### Biaxial strain in the (001) plane required for a target minimum direct gap in HfTi3O8 (C2/m)

At which biaxial strain in the (001) plane does the minimum direct gap of HfTi3O8 (C2/m) come to 1.788 eV, within 0.006 eV? Calculations with LDA in FLEUR MaX-R8.1 are used to answer this. Before the present calculations, each structure was relaxed with PBE. Only the following settings can be computed: 0, +1.2, +2.4 and +3.6 %.

The first run, at 0 %, gives 1.841 eV.
The first run used the setting at one end of the range. Its value was too high. Only settings on one side are left, so +1.2 % is next. It gives 1.786 eV.
With this result the target of 1.788 eV is met within the tolerance, after two runs in total.